# Finding the biaxial strain in the (0001) plane at which LuMo6S8 (R-3) has the desired volume per atom

Calculations with LDA, run in VASP, are used to find the biaxial strain in the (0001) plane that gives LuMo6S8 (R-3) a volume per atom of 17.361 Å³ within 0.060 Å³. The available settings are limited to -1.2, 0, +1.2 and +2.4 %, and no runs can be made at other values.

Starting at 0 %, the result is 16.932 Å³. As stretching a crystal usually gives it more volume, and the present result is too low, the setting +1.2 % lies on the appropriate side. Its run gives 17.216 Å³.

Moving in the same direction, the next run is made at +2.4 %, since the last step fell short. The result is 17.514 Å³. Neither +1.2 % nor +2.4 % gives a result within the tolerance, although the target of 17.361 Å³ lies between them and no setting exists between the two. Of these, +1.2 % is closer, with 17.216 Å³. By a straight line between the two results, the target would be reached at about +1.8 %.

The following table gives every run described so far, in order of execution.

| strain (%) | volume per atom (Å³) |
|---|---|
| 0 | 16.932 |
| 1.2 | 17.216 |
| 2.4 | 17.514 |